**Searching crystals of four elements for a target density**

Among 12 crystals of four elements, I look for a density of 20.446 g/cm³ within 0.500 g/cm³. Each candidate is calculated in turn with PBE in the unnamed code. Each candidate's mean atomic mass is known in advance, as listed in the following table.

```
candidate            mean atomic mass (u)
ScInTeSe (P4/mmm)                    91.6
YCuBP (P4/mmm)                       48.6
Cu3Ag2RhIr6 (P1)                    138.6
ScBSbP3 (Pmmm)                       45.1
MgZn2TeSe2 (I-4m2)                   73.4
La2FeCo2C (Immm)                     77.3
HfGa2SeS2 (P-6m2)                    76.8
KPd2Se2I (P4mm)                      89.5
Pt3RhRuOs11 (P1)                    180.1
ZnBe2Te2Se (P6/mmm)                  69.6
Ga6In3BP10 (P1)                      54.2
BaZnSbF (P4/nmm)                     85.9
```

In earlier results for crystals of four elements, candidates with a higher mean atomic mass mostly showed a higher density. I choose the next candidate accordingly.

For the first candidate, ZnBe2Te2Se, the calculation gives 4.921 g/cm³.

The result falls short of the target. I therefore choose Pt3RhRuOs11, whose mean atomic mass is higher at 180.1 u, and obtain 20.692 g/cm³.

I therefore take this crystal as the one I was looking for, since its result meets the target within the tolerance. In total I made two runs.